## HfSiC2 (P3m1): adjusting thickness of a film with (11-20) faces to obtain a required surface energy

The surface energy of HfSiC2 (P3m1) is to be brought to 1.57 J/m², within 0.02 J/m², by adjusting the thickness of a film with (11-20) faces. All runs use r2SCAN in GPAW. Results can be obtained at 5, 6.7, 8.4 and 10.1 Å. Intermediate or additional settings are not available.

The first run, at 8.4 Å, gives 1.50 J/m². Being too low, the result calls for a second run to establish the direction. At 6.7 Å, the value is 1.57 J/m². With this result inside the tolerance, the search stops.